### Screening of crystals that contain indium for minimum direct gap

Calculations with r2SCAN+D3(BJ) in VASP, made for one candidate at a time, are used to identify which of 13 crystals that contain indium has a minimum direct gap of 2.552 eV, within 0.070 eV.

Known from earlier calculations, the mean nearest-neighbour distance of the candidates is as follows.

```
candidate           mean nearest-neighbour distance (Å)
In5As4P (I-4m2)                                  2.6092
Al3InSb2As2 (Amm2)                               2.5505
GaIn3S4 (P3m1)                                   2.4758
ScInS3 (P3m1)                                    2.4621
In2Ge4O11 (P-1)                                  1.7836
In4TeSeS2 (P3m1)                                 2.6371
InPS4 (I222)                                     2.1269
Al5InP6 (C222)                                   2.3735
GaInTe2 (R3m)                                    2.6833
In2TeSe (P6_3mc)                                 2.7416
AlInP2 (P-4m2)                                   2.4139
Ga6In2Se5S3 (P3m1)                               2.4556
In4Te2SeS (P3m1)                                 2.7106
```

For crystals that contain indium, earlier results indicate that the minimum direct gap is mostly smaller where the mean nearest-neighbour distance is larger. This trend guides the choice.

The search starts with GaInTe2, whose minimum direct gap is found to be 0.602 eV. Because the last result is too low, InPS4 is chosen next for its smaller mean nearest-neighbour distance, 2.1269 Å. It yields 2.540 eV. Since its value falls within the tolerance, this crystal is the one sought.